This search covers 13 films with (100) faces that contain nickel. The target is a density of states near the Fermi level of 0.760 states/eV per atom, within 0.020 states/eV per atom. We run PBE in Quantum ESPRESSO 7.5 for one candidate at a time. Earlier calculations give the mean nearest-neighbour distance of each candidate. The table lists them.

```
candidate       crystal structure    film  mean nearest-neighbour distance (Å)
Fe5Ni(100)                   Cmmm   8.1 Å                                 2.44
YNi2B2C(100)               I4/mmm   3.5 Å                                 1.81
TaNiSi2(100)               Pmn2_1   6.1 Å                                 2.39
Fe3Ni2(100)                  C2/m  11.6 Å                                 2.39
Al2NiPt(100)               Pmn2_1   4.1 Å                                 2.49
NiPtGe2(100)               Pmn2_1   5.5 Å                                 2.40
Co2NiSi6(100)                Immm   5.7 Å                                 2.31
VNi4Mo(100)                  C2/m   6.3 Å                                 2.50
Ta4NiRu(100)                 I422   9.4 Å                                 2.58
NiPtSi2(100)               Pmn2_1   5.3 Å                                 2.31
HfCoNiSi2(100)              I-4m2   7.5 Å                                 2.32
NbAl2Ni(100)                I-4m2   5.7 Å                                 2.61
NiPdGe(100)                P4/nmm   5.5 Å                                 2.41
```

Which candidate comes next? For films with (100) faces that contain nickel, earlier results help. A larger mean nearest-neighbour distance there mostly means a higher density of states near the Fermi level.

1. First we calculate VNi4Mo(100). Its density of states near the Fermi level is 0.934 states/eV per atom.
2. This is too high. So we pick a crystal with a smaller mean nearest-neighbour distance: HfCoNiSi2(100), with 2.32 Å. It gives 0.776 states/eV per atom.

This value is close enough to 0.760 states/eV per atom. We have found our crystal.